We seek the thickness of a hydrogen-capped film with (11-20) faces at which SiC (wurtzite) has an ionisation energy of 5.151 eV. A deviation of 0.020 eV is accepted. The ionisation energy is calculated with WC, using SIESTA. The structures used here come from an earlier relaxation with PBE. Calculations are available only at the following settings: 4.6, 6.2, 7.7 and 9.3 Å.

We begin at 4.6 Å. The result is 5.492 eV.

The value from the first run is too high. That run used the outermost setting, so nothing lies further in that direction. We therefore turn to 7.7 Å, and obtain 5.160 eV.

That value falls within the tolerance, and the search stops here.